The question is at which biaxial strain in the (001) plane the band gap of ZrSi2SnO8 (Immm) reaches 3.058 eV, within 0.050 eV. Calculations with PBEsol in SIESTA 5.4.2 provide the answer. Calculations are available only at -4.5, -3, -1.5 and 0 %, so the search is confined to these settings.

A first run at -3 % produces 2.696 eV.

The value is too low, but the direction of the required change is not yet known. A calculation at -1.5 % gives 2.370 eV.

The straight line connecting the two latest results crosses the target at about -4.7 %, and the nearest available choice, -4.5 %, gives 3.028 eV.

This lies within the tolerance, and the search ended there.